Selection of crystals of space group P-3m1 that contain oxygen with a given longitudinal speed of sound

Which of 10 crystals of space group P-3m1 that contain oxygen has a longitudinal speed of sound of 6.445 km/s, within 0.090 km/s? The longitudinal speed of sound is calculated with SevenNet-l3i5 in SevenNet, one candidate at a time.

Each candidate's mean atomic mass is known beforehand and is given here.

| candidate | mean atomic mass (u) |
|---|---|
| YIn2BiO6 | 62.35 |
| LaYFe2O6 | 43.55 |
| LaYMn2O6 | 43.37 |
| Ba3Zr2HfO9 | 61.13 |
| ScGaCu2O4 | 38.22 |
| La3Al2GaO9 | 45.63 |
| La2O3 | 65.16 |
| Na3TaSb2O9 | 42.50 |
| Ba2CaTa3O9 | 66.77 |
| Ag8O3F | 77.50 |

For crystals of space group P-3m1 that contain oxygen, earlier results indicate that the longitudinal speed of sound is mostly lower where the mean atomic mass is higher. The choice of candidates follows this.

1. Starting with Ag8O3F, the result is 4.029 km/s.
2. This lies below the target. With its lower mean atomic mass of 45.63 u, La3Al2GaO9 is calculated next and gives 7.042 km/s.
3. Above the target, the search moves to a higher mean atomic mass and takes YIn2BiO6 (62.35 u). This gives 5.355 km/s.
4. The result falls short of the target. The next candidate therefore has a lower mean atomic mass: Ba3Zr2HfO9 (61.13 u), which gives 6.405 km/s.

This result lies within the tolerance, so this crystal is the one looked for.